### Setting the uniaxial stress of MgZn2CdS4 (P3m1) by varying the strain along [0001] under uniaxial stress

At which strain along [0001] under uniaxial stress does the uniaxial stress of MgZn2CdS4 (P3m1) reach -1.311 GPa, within 0.300 GPa? Calculations with MACE-MPA-0 in MACE answer this. Runs can only be done at -3, -1.5, +1.5 and +3 %. Nothing in between is available.

We start at +1.5 % and obtain 1.356 GPa. So far the result is too high. It is known that more stretching needs more tensile stress. This points to -3 % as the next setting, and it gives -2.582 GPa.

The linear estimate from the last two runs puts the target near -1.5 %. We run at -1.5 %, the closest setting, and obtain -1.325 GPa. This meets the tolerance, which ends the search after three runs.

All runs from this section appear below in the order of calculation.

\begin{tabular}{lr}
\hline
strain (\%) & uniaxial stress (GPa) \\
\hline
1.5 & 1.356 \\
-3 & -2.582 \\
-1.5 & -1.325 \\
\hline
\end{tabular}